Calculations with PBE in Quantum ESPRESSO were run to find the biaxial strain in the (0001) plane that brought the density of CuAu2 (P-3m1) to 15.8 g/cm³ within 0.1 g/cm³. Only the settings -0.75, 0, +0.75 and +1.5 % were available for runs.

At +0.75 %, the initial run yielded 15.5 g/cm³. Because stretching a crystal usually lowers its density, and because the value so far was too low, the search continued with 0 %. This run gave 15.6 g/cm³. The last step went the right way but not far enough, so the next run was at -0.75 %. It gave 15.8 g/cm³. This satisfied the target value, 15.8 g/cm³, within the tolerance. The search was stopped after three runs.